Finding the share of C replaced by Ge that gives SiC (wurtzite) a chosen shear modulus

At what share of C replaced by Ge does the shear modulus of SiC (wurtzite) reach 88 GPa, to within 6 GPa? We answer this with r2SCAN calculations in VASP 6.6.1. Calculations are available only at 0, 33.3, 66.7, 83.3 and 100 %, so the answer has to be one of these settings.

At 33.3 %, the starting point, the result is 130 GPa. Too high so far. Since one run alone does not show which way to go, a second one follows at 83.3 %, yielding 74 GPa.

Drawing a straight line through the last two results, we expect the target near 71 %. We therefore run at 66.7 %, the closest available setting, and obtain 89 GPa. We have thus reached 88 GPa within the tolerance, and the search finishes here.